## Finding the biaxial strain in the (100) plane that gives Si6GeC7 (I-4m2) a chosen density

This entry seeks the biaxial strain in the (100) plane at which Si6GeC7 (I-4m2) has a density of 3.655 g/cm³. A deviation of 0.009 g/cm³ is accepted. The runs use PBE in Quantum ESPRESSO. Only the settings -3, -2, -1 and 0 % are available for runs.

A first calculation at −3 % yields 3.784 g/cm³. The result up to now is too high. The relevant fact is that stretching a crystal usually lowers its density. This points toward −2 %. At −2 % the value is 3.722 g/cm³. The last two runs define a straight line. It meets the target at about −0.9 %. At −1 %, the nearest setting, the value is 3.660 g/cm³. The result matches the target of 3.655 g/cm³ within the tolerance. The search stops after three runs.